## A search over biaxial strain in the (100) plane for a given in-plane stress in NiPt2IrSi4 (Pm)

The aim here is an in-plane stress of -7.4 GPa for NiPt2IrSi4 (Pm), accurate to 1.0 GPa, and the setting to vary is the biaxial strain in the (100) plane. All runs use PBEsol in VASP 6.6.1. The calculations are limited to a fixed set of settings, namely -3, -1.5, +1.5 and +3 %, and no values in between are available.

We begin at -1.5 % and obtain -5.0 GPa.

The value so far is too high. Since more stretching needs more tensile stress, the next setting should lie on the side this indicates, and so we take -3 %, which gives -10.4 GPa.

No available setting meets the tolerance. The target of -7.4 GPa lies between the results for the neighbouring settings -3 % and -1.5 %, yet both miss it by too much. The nearest is -1.5 %, with -5.0 GPa, and linear interpolation places the target at roughly -2.2 %.